For Si2Ge2PbC (P3m1), we look for the biaxial strain in the (0001) plane giving a strain normal to the plane of −0.128 %, accepting results within 0.020 %. The calculations use r2SCAN+rVV10 in the unnamed plane-wave code. No intermediate settings are available, as runs are limited to -1.6, -0.8, +0.8 and +1.6 %.

At +1.6 %, the initial run yields −0.200 %. At this point the result is too low. It is known that a crystal that is stretched in a plane usually gets thinner across it, so the search moves to +0.8 %, obtaining −0.116 %.

This lies within the tolerance, so the search ends. By interpolation, the setting giving exactly −0.128 % is about +0.914 %.